Using PET-OMat-S in UPET 0.3.1, calculate the defect formation energy of 11 gallium vacancies one by one until one comes to 2.0 eV within 0.3 eV. Previously calculated outward shift of the neighbours per candidate:

| candidate | crystal structure | defect | mean outward shift of neighbours (Å) |
|---|---|---|---|
| YGa2 | P6/mmm | Ga vacancy, cell of 23 atoms | -0.224 |
| Al2Ga4PN5 | P3m1 | Ga vacancy (site 3 of 4), cell of 35 atoms | -0.306 |
| Ga2In2AsP3 | R3m | Ga vacancy (next to 4 P), cell of 31 atoms | -0.087 |
| GaS | – | Ga vacancy, sheet, cell of 35 atoms | -0.303 |
| AlGa3P4 | Pmm2 | Ga vacancy (site 2 of 2), cell of 31 atoms | -0.113 |
| AlGa2Sb3 | P3m1 | Ga vacancy (site 2 of 2), cell of 23 atoms | -0.206 |
| AlGa4Sb5 | R3m | Ga vacancy (site 3 of 4), cell of 29 atoms | -0.258 |
| GaAl3N4 | P-43m | Ga vacancy, cell of 31 atoms | 0.151 |
| Ga3Pt2 | P-3m1 | Ga vacancy (11-fold site), cell of 29 atoms | -0.067 |
| GaAgO2 | P6_3/mmc | Ga vacancy, cell of 31 atoms | 0.142 |
| AlGa | Pm | Ga vacancy (next to 5 Al and 7 Ga), cell of 31 atoms | -0.068 |

Within gallium vacancies, earlier results suggest that a larger outward shift of the neighbours mostly means a higher defect formation energy. Candidates picked with that in mind.

The first crystal calculated is the Ga vacancy in AlGa3P4, giving 4.5 eV. Going to a smaller outward shift of the neighbours because the value is too high: the Ga vacancy in AlGa4Sb5, outward shift of the neighbours -0.258 Å, result 2.0 eV. This is the crystal sought (target 2.0 eV). Search stopped after two runs.